I sought the pressure at which the density of Sr2HfSnO6 (C2/m) reaches 7.039 g/cm³ within 0.020 g/cm³, using PBEsol calculations in GPAW 26.7.0. Calculations can be carried out only at the following settings: 0, 4, 8 and 12 GPa.

I began at 8 GPa and obtained 7.368 g/cm³.

The value obtained so far was too high. Since pressure raises the density, I chose 4 GPa as the next setting, which gave 7.213 g/cm³.

The last two runs, joined by a straight line, point to about -0.5 GPa. At 0 GPa, the closest available setting, I obtained 7.046 g/cm³.

This is close enough to 7.039 g/cm³ to fall within the tolerance, so no further runs were needed.